The target is a density of 6.7 g/cm³ for WMoS4 (P-6m2), within 0.1 g/cm³, and the setting to be found is the biaxial strain in the (0001) plane. All runs use PET-OMAD-S+D3(BJ) in UPET. The available settings are limited to -3, -1.5, 0 and +1.5 %, and no runs are possible between or beyond them.

The search begins at 0 %. The result is 6.9 g/cm³. With the result too high, the choice of the next setting follows from the fact that stretching a crystal usually lowers its density. Running +1.5 % gives 6.7 g/cm³. This is within the tolerance, so the search ends here after two runs.